### Matching a prescribed density within a set of crystals that contain phosphorus

To find which of 11 crystals that contain phosphorus reaches a density of 3.6 g/cm³ within 0.1 g/cm³, the candidates are calculated one by one with PET-MAD-S 1.6 in UPET. Already known for all candidates, the mean atomic mass is collected in the table below.

| candidate | structure | mean atomic mass (u) |
|---|---|---|
| Ga5SbAs2P2 | Imm2 | 68 |
| Y2PCl2F | Pmmm | 50 |
| Al3Ga2SbP4 | Cm | 47 |
| Al2In3As2P3 | R3m | 64 |
| Ga3P2N | I-4m2 | 48 |
| GaP | rock salt | 50 |
| NbP2 | C2/m | 52 |
| AlGaIn2As3P | P3m1 | 73 |
| TaNbPN | P1 | 80 |
| Ag4PbP10 | R3m | 63 |
| Al2Ga2P3N | Cm | 38 |

Earlier results for crystals that contain phosphorus show that those with a higher mean atomic mass mostly have a higher density. This guides the choice among the candidates. The first candidate is NbP2, with a density of 5.3 g/cm³. The result is too high, so the next candidate should have a lower mean atomic mass: Al2Ga2P3N, at 38 u, which gives 3.6 g/cm³. Here the tolerance is met, and this crystal is the one that was looked for.